**A screen of crystals of the NiAs type by minimum optical phonon frequency**

Here the question is which of 9 crystals of the NiAs type gives a minimum optical phonon frequency of 119.23 cm⁻¹. A deviation of 3.00 cm⁻¹ is allowed. The minimum optical phonon frequency is calculated candidate by candidate, using HISS in the unnamed plane-wave code.

The table below shows the volume per atom for each candidate. These values come from earlier calculations.

| candidate | volume per atom (Å³) |
|---|---|
| TiSi | 14.5 |
| NbSe | 17.3 |
| TiGe | 17.6 |
| TiSn | 21.9 |
| NbN | 10.4 |
| NbTe | 20.9 |
| NbS | 15.2 |
| AuSn | 22.7 |
| TiS | 14.3 |

Earlier results for crystals of the NiAs type show a trend. Those with a larger volume per atom mostly have a lower minimum optical phonon frequency. This guides the choice.

Start with NbN. The calculation gives 185.87 cm⁻¹.

This lies above the target. A larger volume per atom should help. TiSi is taken next, with a volume per atom of 14.5 Å³. The result is 178.07 cm⁻¹.

The value is too high. The next crystal, TiGe, has a larger volume per atom: 17.6 Å³. It gives 168.06 cm⁻¹.

That is too high. So the next crystal should have a larger volume per atom. The choice is NbTe, with a volume per atom of 20.9 Å³. It gives 120.45 cm⁻¹.

The search ends here. This crystal is the one sought.